To find the pressure at which Mg3ZnO4 (Pm-3m) has a minimum optical phonon frequency of 192.1 cm⁻¹ within 0.7 cm⁻¹, runs at several settings are calculated with PBEsol in VASP 6.6.1. Calculations are available only at 0, 5, 10, 15 and 20 GPa.

At 10 GPa, the first calculation gives 190.9 cm⁻¹. Too low so far. A second run at 15 GPa is needed to see which way to go, and it gives 194.2 cm⁻¹. No available setting meets the target of 192.1 cm⁻¹. Its value lies between the results for the neighbouring settings 10 GPa and 15 GPa, but both miss the tolerance. The nearest is 10 GPa, at 190.9 cm⁻¹, and a linear interpolation places the target at about 11.8 GPa.